Using VASP 6.6.1 with PBEsol, we determined which strain along [010] under uniaxial stress brings the volume per atom of Co2Rh (C2/m) to 11.442 Å³, allowing a deviation of 0.007 Å³. Runs are available at -3, -2, -1 and 0 % and at no other settings.

The first run, at 0 %, gives 11.584 Å³. Because stretching a crystal usually gives it more volume, a result that is too high points towards -1 %. The calculation at that setting gives 11.536 Å³. From the last two runs, a linear estimate puts the target at approximately -3.0 %. At -3 %, the closest available setting, the value is 11.444 Å³. As this falls within the tolerance, the search stops, having taken three runs in total.